## Choosing the strain along [0001] under uniaxial stress that gives ZnHgS2 (P3m1) a wanted mean nearest-neighbour distance

At which strain along [0001] under uniaxial stress does the mean nearest-neighbour distance of ZnHgS2 (P3m1) come to 2.3853 Å, within 0.0006 Å? This is answered with calculations in LAMMPS 22 Jul 2025, using Stillinger-Weber. The available settings are limited to -1.6, -0.8, 0, +0.8 and +1.6 %.

A first calculation at 0 % yields 2.3873 Å.

The current value is too high. From physics, stretching a crystal usually moves its atoms apart. The search therefore moves to -0.8 %. This run gives 2.3849 Å.

This meets the target. At -0.8 %, the value is 2.3849 Å.